The question for CaZnCdO3 (P3m1) is this: at which biaxial strain in the (0001) plane does its density come to 4.94 g/cm³, within 0.01 g/cm³? Calculations with PBEsol in VASP 6.6.1 will tell us. The calculations, however, can be carried out only at -4.5, -3, -1.5 and 0 %, so any answer has to come from among these settings.

The first run, at 0 %, gives 4.87 g/cm³. To correct a value that is too low, we use the fact that stretching a crystal usually lowers its density. It points to −1.5 % as the next setting, for which we find 4.94 g/cm³. This meets the target of 4.94 g/cm³ within the tolerance, which brings the search to an end.